### Looking through films that contain tungsten for a target value of surface energy

Target: a surface energy of 2.39 J/m², within 0.07 J/m², for one of 11 films that contain tungsten. Calculations are done one at a time with PBE in GPAW. Known mean nearest-neighbour distance values for the candidates, from earlier calculations:

\begin{tabular}{lrrr}
\hline
candidate & crystal structure & film & mean nearest-neighbour distance (Å) \\
\hline
W3Mo2(100) & C2/m & 13.0 Å & 2.645 \\
TiWO4(100) & I-4m2 & 3.9 Å & 1.863 \\
W2Mo(010) & Cmmm & 4.8 Å & 2.676 \\
VWSi4(100) & C2/m & 15.7 Å & 2.547 \\
Ta2WMo3(010) & Amm2 & 4.6 Å & 2.611 \\
WMoSi4(100) & C2/m & 15.7 Å & 2.579 \\
TiWSi2(010) & P-6m2 & 5.9 Å & 2.508 \\
W2MoSi6(100) & C2/m & 17.8 Å & 2.546 \\
TaW(100) & Cmmm & 9.7 Å & 2.720 \\
WGe2(100) & I4/mmm & 8.4 Å & 2.654 \\
Al4W(110) & I4/m & 13.9 Å & 2.675 \\
\hline
\end{tabular}

Choice of candidate uses a trend from earlier results: among films that contain tungsten, those with a larger mean nearest-neighbour distance mostly have a higher surface energy.

Starting with Ta2WMo3(010), the surface energy comes out at 2.69 J/m². To bring the value down, W2MoSi6(100) is chosen (mean nearest-neighbour distance 2.546 Å, smaller). Result: 2.38 J/m². It meets the target of 2.39 J/m². This is the crystal sought.